We seek the strain along [11-20] under uniaxial stress at which MoSe2 (R3m) has a minimum direct gap of 1.631 eV, to within 0.005 eV, and determine it with r2SCAN+D3(BJ) calculations in the unnamed code. We are restricted to the settings -3, -2, -1 and 0 %, since these are the only ones for which calculations can be run.

Starting at 0 %, we find 1.571 eV. Because the opening run used a setting at the end of the range and fell short, every remaining candidate lies on a single side of it. We take -2 % next and obtain 1.631 eV. The result meets the target of 1.631 eV within the tolerance, which ends the search after two runs.